At which share of Se replaced by S does the mean nearest-neighbour distance of Ti2TeSe3 (P3m1) come to 2.479 Å, within 0.006 Å? We answer this with calculations using PBE+D3(BJ) in VASP. The settings available for the runs were 0, 33.3, 66.7 and 100 %, and no others.

Our first run is at 0 %, and it comes out at 2.592 Å. With the first run at an extreme setting and its value too high, every remaining setting lies on one side of it. Of these, we take 66.7 % next, and it gives 2.502 Å. Still short of the target after a step in the right direction, we move on to 100 % and get 2.481 Å. The result is within the tolerance, so the search is complete after three runs in total.